The aim is to find the pressure at which Ta2SiGe (Pmmm) has a lattice parameter b of 3.8197 Å, to within 0.0030 Å. The runs use PBE in GPAW. The settings available for the runs are 0, 1.5, 3 and 6 GPa, and no others.

At 0 GPa, the first result is 3.8455 Å. The value so far is too high. Since pressure usually shortens the lattice parameters, we move to 3 GPa, which gives 3.8285 Å. Following a straight line through the two latest results, the target should lie near 4.6 GPa. The run at 6 GPa, the nearest setting, gives 3.8126 Å. Neither 3 GPa nor 6 GPa gives a result within the tolerance, although the target of 3.8197 Å lies between them and they are neighbours. The better of the two is 6 GPa with 3.8126 Å. A straight line through both results crosses the target near 4.7 GPa.

The runs described above are summarized below in the order they were performed.

```
pressure (GPa)   b (Å)
0               3.8455
3               3.8285
6               3.8126
```